Selecting crystals that contain selenium by minimum direct gap

This entry searches 9 crystals that contain selenium for a minimum direct gap of 1.597 eV within 0.100 eV. Each candidate is calculated in turn with G0W0@HSE06 in VASP 6.6.1. The crystal structures were relaxed beforehand with r2SCAN+D3(BJ). Known values of mean atomic mass for all candidates:

\begin{tabular}{lrr}
\hline
candidate & structure & mean atomic mass (u) \\
\hline
SnSe2 & CdI2 type & 92 \\
Ga2TeSe & P3m1 & 87 \\
MoSe2 & P6\_3/mmc & 85 \\
In2TeSe & P-3m1 & 109 \\
Al2TeSe & P3m1 & 65 \\
MoSeS & R3m & 69 \\
SeC2S2N2 & Pnma & 28 \\
Se2C & rutile & 57 \\
In2TeSe & P3m1 & 109 \\
\hline
\end{tabular}

In earlier results for crystals that contain selenium, those whose mean atomic mass is higher mostly have a smaller minimum direct gap. The selection follows this rule, restricted to crystals that contain selenium.

A first calculation for MoSeS yields 2.174 eV. Too high: the search moves to a higher mean atomic mass, choosing MoSe2 (85 u). The result is 2.003 eV. Above target, so a higher mean atomic mass is needed. Ga2TeSe, at 87 u, gives 1.665 eV. This crystal is the one that was looked for. No further candidates are checked.